Question: at which biaxial strain in the (001) plane does the isotopically pure lattice thermal conductivity at 300 K of C (diamond) reach 2743.7 W/(m K), within 50.0 W/(m K)? Calculations with PBEsol in Quantum ESPRESSO answer it. Runs are possible only at the following settings: -2, -1, 0, +1 and +2 %.

Starting at 0 %, the result is 3247.4 W/(m K).

Too high. With one run the direction is unknown, so a second run is made at -2 %. It gives 3716.4 W/(m K).

A straight line through the last two runs reaches the target at about +2.1 %. The nearest available setting is +2 %, which gives 2775.5 W/(m K).

The result is close enough to 2743.7 W/(m K), and the search is complete after three runs.